We are looking for a crystal with a volume per atom of 23.27 Å³, within 0.90 Å³, among 15 crystals of three elements. The volume per atom of each candidate is calculated with PBEsol in VASP, one by one.

Here is the known mean atomic mass for each candidate:

```
candidate          mean atomic mass (u)
MgCu2Se2 (P-4m2)                   61.9
MnFe6Co5 (Pmmm)                    57.1
ZnSn4Te5 (I4/mmm)                 117.8
NaLi7Se4 (P-43m)                   32.3
TiTa3C4 (Cmmm)                     79.8
ZnAsS (Pnma)                       57.5
La2ZnSi (Amm2)                     92.8
PdPtSi (P-62m)                    109.9
VGe2Pb (P4/mmm)                   100.9
Sc3InN4 (Pmmn)                     38.2
ScVN2 (R-3m)                       31.0
Ga4Sb3P (P-43m)                    84.4
ZnCd3Te4 (P-43m)                  114.1
PtSnS4 (P-4m2)                     73.7
BaCdSn2 (Amm2)                    121.8
```

The choice is guided by a pattern seen earlier in crystals of three elements. Those whose mean atomic mass is higher mostly have a larger volume per atom.

Our first calculation, for ZnCd3Te4, gives 32.54 Å³.

The value lies above the target. A crystal with a lower mean atomic mass should help, so TiTa3C4 (79.8 u) is next, giving 10.73 Å³.

Drawing a straight line through the last two points suggests a mean atomic mass of roughly 99.5 u. The nearest remaining candidate is VGe2Pb (100.9 u), which gives 23.04 Å³.

With this result, the search is over: this is the crystal we wanted, found after three runs.